### Which of the crystals that contain germanium reaches the wanted formation energy

Among 12 crystals that contain germanium, the one with a formation energy of -1.6992 eV/atom, within 0.1000 eV/atom, was sought by calculating one candidate after another with MACE-MPA-0 in MACE. For each candidate, the mean nearest-neighbour distance is already known from previous calculations and is shown below.

| candidate | mean nearest-neighbour distance (Å) |
|---|---|
| Zn2GeSnO6 (Ima2) | 1.87 |
| Hf2Si3GeN8 (Pm) | 1.80 |
| Si7Ge (P-43m) | 2.38 |
| PdPtGe2 (Pmc2_1) | 2.52 |
| GeSn8C (Imm2) | 2.63 |
| ZrRuSi2Ge2 (C2) | 2.64 |
| CuAgGeO3 (Pmm2) | 1.92 |
| Zr2NbGeO8 (P-4m2) | 2.01 |
| GeO2 (P6_322) | 1.75 |
| Sc2GeO5 (C2/c) | 1.88 |
| Ge6TeSe5 (C2/m) | 2.71 |
| Si2GeN4 (spinel) | 1.88 |

Earlier results for crystals that contain germanium show that those with a larger mean nearest-neighbour distance mostly have a higher formation energy, and this guided the choice of candidates. The search begins with CuAgGeO3, which gives a formation energy of -0.9528 eV/atom. The value is too high, which points to a crystal with a smaller mean nearest-neighbour distance, and GeO2, whose mean nearest-neighbour distance is 1.75 Å, yields -1.7648 eV/atom. That matches -1.6992 eV/atom within the tolerance, so this crystal is the one being looked for.